# Finding the pressure that gives HfTi2TaSi4 (Pmmm) the wanted lattice parameter b

I looked for the pressure that brings the lattice parameter b of HfTi2TaSi4 (Pmmm) to 4.3313 Å, within 0.0100 Å, using r2SCAN in VASP 6.6.1. Keep in mind that runs are only possible at 0, 4, 8, 12 and 16 GPa, so the answer has to be one of those settings.

I started at 16 GPa and got 4.2702 Å.
The current value is too low, and pressure usually shortens the lattice parameters. That makes 8 GPa the sensible next step. It gave 4.3929 Å.
Going by a straight line through the previous two points, the target should be near 12.0 GPa. At 12 GPa, the nearest setting on offer, the result is 4.3247 Å.
Good enough, as it's inside the tolerance, and the search ends there.